Searching crystals that contain nitrogen for a given minimum direct gap

The question is which of 12 crystals that contain nitrogen has a minimum direct gap of 4.8 eV, within 0.1 eV. I calculated the minimum direct gap one candidate at a time with r2SCAN+D3(BJ) in VASP 6.6.1. For the structures I used PBEsol relaxations done in advance, with a different method from the one used here.

The mean atomic mass is already known for every candidate, as listed below.

| candidate | structure | mean atomic mass (u) |
|---|---|---|
| LaAgNCl | R3m | 74 |
| GaAlN2 | Cm | 31 |
| AlN | wurtzite | 20 |
| AlIn2N3 | Cmc2_1 | 50 |
| SrSnNCl | R3m | 64 |
| ZnN2O6 | Pa-3 | 21 |
| InAlN2 | Pmc2_1 | 42 |
| AlIn3N4 | R3m | 53 |
| NaN3 | C2/m | 16 |
| CdCN2 | I-42d | 38 |
| Mg4PNCl2 | I-4m2 | 27 |
| Mg4AsNCl2 | I-4m2 | 32 |

In earlier results for crystals that contain nitrogen, the ones with a higher mean atomic mass mostly had a smaller minimum direct gap, which is what I used here.

1. For AlIn3N4, my first candidate, the minimum direct gap is 0.5 eV.
2. The value is too low, so AlN is tried next for its lower mean atomic mass of 20 u. It gives 4.8 eV.

So this is the crystal I was looking for.